### Screening of crystals that contain gadolinium for density

Which of 9 crystals that contain gadolinium has a density of 8.0 g/cm³, within 0.2 g/cm³? The density is calculated for one candidate at a time with SevenNet-0 in SevenNet. Each candidate's mean atomic mass, known in advance, is given below.

<table>
<tr><th>candidate</th><th>structure</th><th>mean atomic mass (u)</th></tr>
<tr><td>LaGdO3</td><td>P3m1</td><td>68.8</td></tr>
<tr><td>GdAgSeO</td><td>I4_1md</td><td>90.0</td></tr>
<tr><td>Gd3InC</td><td>Pm-3m</td><td>119.7</td></tr>
<tr><td>KGdS2</td><td>R-3m</td><td>65.1</td></tr>
<tr><td>Gd3TiC</td><td>Pm-3m</td><td>106.3</td></tr>
<tr><td>Gd2GaAu2P</td><td>P-6m2</td><td>134.9</td></tr>
<tr><td>LaGdP2O8</td><td>I-4m2</td><td>40.5</td></tr>
<tr><td>GdN</td><td>rock salt</td><td>85.6</td></tr>
<tr><td>GdY3Ti4O12</td><td>Pm</td><td>40.4</td></tr>
</table>

Candidates are selected according to a trend among crystals that contain gadolinium: earlier results show that a higher mean atomic mass mostly goes with a higher density.

The first candidate, Gd2GaAu2P, gives a density of 10.4 g/cm³. Too high, so the search turns to a lower mean atomic mass, choosing GdAgSeO (90.0 u), which gives 7.6 g/cm³. A straight line through the last two results puts the target at a mean atomic mass of about 96.4 u. Of those left, Gd3TiC comes nearest (106.3 u) and gives 7.0 g/cm³. The result for Gd3TiC moved away from the target, against the rule of thumb, so mean atomic mass is not the only factor. To raise the result, Gd3InC, with a higher mean atomic mass of 119.7 u, is calculated next: 8.0 g/cm³. This crystal is therefore the one sought, and the search ends.